Target: a minimum direct gap of 1.09 eV, within 0.20 eV. Candidates: 8 crystals of space group C2/m. Method: HISS in the unnamed plane-wave code, one crystal per run. Structural relaxation was done separately, with HSE06, ahead of the calculations reported here.

The candidates and their known mean atomic mass are listed below.

\begin{tabular}{lr}
\hline
candidate & mean atomic mass (u) \\
\hline
Mg2V2O7 & 24 \\
Ba3MoO6 & 60 \\
Sn2Te5 & 125 \\
Ti3Pb2O8 & 53 \\
La2SeNF & 78 \\
Ca2Ge3O8 & 33 \\
Pb7Se2S5 & 126 \\
SrCa4O5 & 33 \\
\hline
\end{tabular}

We rely on a trend seen earlier for crystals of space group C2/m: where the mean atomic mass is higher, the minimum direct gap is mostly smaller. This helps decide which candidate comes next.

First up is Mg2V2O7, with a calculated minimum direct gap of 5.05 eV. Too high. We move to a crystal with a higher mean atomic mass, namely Sn2Te5 (125 u), which gives 1.31 eV. That is above the target, so the next candidate should have a higher mean atomic mass: Pb7Se2S5, whose mean atomic mass is 126 u. It gives 0.99 eV. That meets the requirement, and this crystal is the one the search was after. The search took three runs.